We look for the biaxial strain in the (0001) plane that gives WMoTe2Se2 (P3m1) a band gap of 0.915 eV, to within 0.020 eV. Each run is an HSE06 calculation in PySCF. Each crystal structure was first relaxed with rev-vdW-DF2, then used in these calculations. We may pick from -1.5, 0, +1.5 and +3 %. No other setting can be run.

First try: -1.5 %. This gives 0.982 eV.

At the end of the range, the first run gave a value that is too high. That leaves settings on one side only. Next is 0 %, which gives 0.926 eV. This is within the tolerance. The search ends.